The aim is to locate the biaxial strain in the (001) plane for which the volume per atom of Ta2O5 (Pmm2) comes to 12.08 Å³ within 0.02 Å³, using PET-OMAD-S+D3(BJ) in UPET. The choice is restricted to -3, -2, -1 and 0 %, since those are the only settings at which runs can be made.

Starting at -3 %, the calculation yields 11.76 Å³. At this point the result is too low. We know that stretching a crystal usually gives it more volume, so the search moves to -2 %, and that run gives 11.91 Å³.

A linear estimate from the last two results points to roughly -0.9 %. Running at -1 %, the nearest setting to that, gives 12.07 Å³. This is close enough to the target of 12.08 Å³, and the search ends after three runs.

For reference, here are all the runs described above, in the order I made them:

\begin{tabular}{lr}
\hline
strain (\%) & volume per atom (Å³) \\
\hline
-3 & 11.76 \\
-2 & 11.91 \\
-1 & 12.07 \\
\hline
\end{tabular}